At what biaxial strain in the (0001) plane does TiWSe3S (P3m1) reach a density of 7.519 g/cm³, to within 0.030 g/cm³? Calculations with PBE+D3(BJ) in VASP can settle this. The choice is limited to -4.5, -3, -1.5 and 0 %, so any answer has to be one of those.

The first run, at -1.5 %, gives 7.196 g/cm³. The value so far is too low. Since stretching a crystal usually lowers its density, the next setting to try is -3 %, and that gives 7.359 g/cm³. Fitting a straight line to the last two runs suggests -4.5 %. The closest setting on offer is -4.5 %, and the result is 7.525 g/cm³. That meets the target within the tolerance, and the search ends here.